Goal: pick, from 13 films with (11-20) faces, a crystal with a minimum direct gap of 1.36 eV within 0.07 eV. The minimum direct gap comes from LDA runs in CP2K, one candidate at a time.

For each candidate, the mean nearest-neighbour distance is known from earlier calculations and appears in the following table.

| candidate | crystal structure | film | mean nearest-neighbour distance (Å) |
|---|---|---|---|
| GeSnTeSe(11-20) | R3m | 8.3 Å | 2.6608 |
| Al2PN(11-20) | P3m1 | 3.5 Å | 1.8909 |
| ZnCdO2(11-20) | – | 8 Å, Cd at the surface | 1.9652 |
| Ca2IN(11-20) | R-3m | 5.6 Å | 2.5007 |
| Zn2TeSe(11-20) | P3m1 | 8.3 Å | 2.4262 |
| Zn7Al7P5S7N2(11-20) | – | 13 Å, N at the surface | 2.1775 |
| Ge2SnTe2Se(11-20) | P3m1 | 6.3 Å | 2.6304 |
| Zn2SeS(11-20) | R3m | 5.8 Å | 2.2835 |
| Ge3Sn2Te5(11-20) | – | 10 Å, Sn at the surface | 2.7992 |
| HgZnTe2(11-20) | R3m | 4.4 Å | 2.5996 |
| Ge3Pb2Te5(11-20) | – | 10 Å, Pb at the surface | 2.8134 |
| ZnHgSe2(11-20) | R3m | 6.2 Å | 2.4381 |
| Mg2Zn5Cd3O10(11-20) | – | 8 Å, Mg at the surface | 1.9498 |

Within films with (11-20) faces, a larger mean nearest-neighbour distance mostly means a smaller minimum direct gap, as earlier results show. This trend steers the selection.

Starting with Al2PN(11-20), we obtain 2.70 eV.

That is too high, so the next candidate has a larger mean nearest-neighbour distance: ZnHgSe2(11-20), at 2.4381 Å. It gives 1.20 eV.

From the last two results, a linear estimate gives a mean nearest-neighbour distance of about 2.3797 Å. The closest candidate left is Zn2TeSe(11-20) (2.4262 Å), which gives 1.99 eV.

The search ends without a match. The results so far and the search rule put the wanted crystal at a mean nearest-neighbour distance between 2.4262 Å and 2.4381 Å, but no untried candidate falls in that range. The closest result belongs to ZnHgSe2(11-20), at 1.20 eV.